For SnO (P4/nmm), we are looking for the biaxial strain in the (001) plane that gives a density of 6.432 g/cm³ within 0.006 g/cm³. Each run is an r2SCAN+rVV10 calculation in VASP. We can carry out the calculations at 0, +0.5, +1 and +1.5 %, and at no other settings.

First up is the run at +0.5 %, which gives 6.476 g/cm³.

Our current value is too high, and stretching a crystal usually lowers its density. That tells us which side to search, so the next setting was +1 %, giving 6.435 g/cm³. That is within the tolerance, so the search ends here after two runs.